# Picking out one of the films with (100) faces by its ionisation energy

Which of 12 films with (100) faces has an ionisation energy of 5.7 eV, within 0.2 eV? We calculate the ionisation energy with HSEsol in VASP, one candidate at a time. Before these calculations, we relax the crystal structures with PBE. We already know the band gap of each candidate from previous calculations. The values are as follows.

\begin{tabular}{lrrr}
\hline
candidate & crystal structure & film & band gap (eV) \\
\hline
Al2SbAs(100) & P-4m2 & 19.1 Å & 1.251 \\
HfNF(100) & Pmn2\_1 & 5.0 Å & 3.215 \\
GaInSbAs(100) & Pmm2 & 10.9 Å & 1.017 \\
CuBiSCl2(100) & Cmcm & 8.0 Å & 1.971 \\
Na2ZnHgSb2(100) & – & 9 Å, Hg at the surface & 0.229 \\
Na2ZnSnSb2(100) & – & 9 Å, Sn at the surface & 0.773 \\
Ga4InAs5(100) & Imm2 & 8.3 Å & 1.671 \\
SiGeO4(100) & Cmmm & 15.3 Å & 4.333 \\
GaIn2N3(100) & I-4m2 & 6.9 Å & 1.417 \\
TiO2(100) & – & 9 Å, O at the surface & 3.926 \\
AlB2N3(100) & Imm2 & 4.1 Å & 2.436 \\
CaHfTeO2(100) & I4mm & 3.8 Å & 2.420 \\
\hline
\end{tabular}

The choice follows a trend seen in earlier results for films with (100) faces. Those with a larger band gap mostly have a higher ionisation energy.

The first candidate is HfNF(100). It gives 6.7 eV. Since the value lies above the target, we move to a smaller band gap and take AlB2N3(100), at 2.436 eV. It yields 6.4 eV. Joining the last two results with a straight line, we expect the target near a band gap of 0.618 eV. The nearest candidate left is Na2ZnSnSb2(100), with 0.773 eV. It yields 4.1 eV. Linear estimate: a band gap of about 1.930 eV. Among the remaining crystals, CuBiSCl2(100) (1.971 eV) comes nearest, and its result is 6.4 eV. We fit a straight line to the last two results and read off a band gap of about 1.606 eV. Next is Ga4InAs5(100), whose band gap of 1.671 eV is closest. It gives 5.4 eV. With a target of 5.7 eV, the results and the search rule bound the band gap below by 1.671 eV and above by 1.971 eV. No untried candidate lies within these bounds, so the search stops after five runs without a result. The closest result is that of Ga4InAs5(100), 5.4 eV.